## Identification of a crystal of prescribed elastic constant C11 among crystals that contain carbon

An elastic constant C11 of 163.6 GPa, within 9.0 GPa, was sought among 11 crystals that contain carbon by calculating one candidate at a time with PBE in Quantum ESPRESSO 7.5. For each candidate, the volume per atom is known from previous calculations and is shown in the table below.

| candidate | structure | volume per atom (Å³) |
|---|---|---|
| LiAlC | P6_3/mmc | 12.1 |
| Nb2CO | P-6m2 | 11.4 |
| Si5PbC6 | P31m | 11.6 |
| SnC | rock salt | 13.8 |
| SiC | zinc blende | 10.5 |
| Nb4CS2N | P-3m1 | 13.7 |
| GeC | rock salt | 10.6 |
| MgNi3C | Pm-3m | 11.1 |
| MoSi3C4 | P3m1 | 11.1 |
| NbC | rock salt | 11.3 |
| Ca3CO | Pm-3m | 18.6 |

The selection was guided by earlier results for crystals that contain carbon, in which a larger volume per atom is mostly accompanied by a lower elastic constant C11.

1. For GeC, the first candidate, the calculation gave 272.4 GPa.
2. Too high a result led to the choice of a crystal with a larger volume per atom, namely LiAlC (12.1 Å³), which yielded 262.0 GPa.
3. The target having been exceeded, SnC was chosen for its larger volume per atom of 13.8 Å³. Its calculation gave 242.8 GPa.
4. A crystal with a larger volume per atom was needed after this high value, and Ca3CO, at 18.6 Å³, was calculated, giving 158.7 GPa.

This crystal was therefore identified as the one sought, after four runs.